For W4Mo3 (Fmm2), the biaxial strain in the (001) plane is varied until the volume per atom is 15.32 Å³ within 0.01 Å³. All runs use PET-OMAD-S in UPET. The available settings are limited to -1.5, -1, -0.5 and 0 %.

Starting at 0 % gives 15.55 Å³.

The value so far is too high. Since stretching a crystal usually gives it more volume, the next run uses -0.5 %, which gives 15.48 Å³.

A straight line through the last two runs reaches the target at about -1.64 %. The nearest available setting, -1.5 %, gives 15.32 Å³.

That meets the target: -1.5 %, with 15.32 Å³.